### Choosing the strain along [001] under uniaxial stress that gives Fe9CoPdPt (Pm) a target volume per atom

For Fe9CoPdPt (Pm), we look for the strain along [001] under uniaxial stress at which the volume per atom comes to 11.973 Å³, allowing a deviation of 0.005 Å³. Each run uses PBEsol in VASP. Calculations are available only at the following settings: -1.6, -0.8, 0, +0.8 and +1.6 %.

The first run, at 0 %, gives 11.982 Å³.
So far the result is too high. We know that stretching a crystal usually gives it more volume. Following that, the next run uses −0.8 % and yields 11.958 Å³.
Since −0.8 % and 0 % are neighbours and their results straddle 11.973 Å³ without either falling within the tolerance, no available setting fits. The best we can do is 0 %, at 11.982 Å³. Drawing a straight line between the two results, the target is reached at about −0.30 %.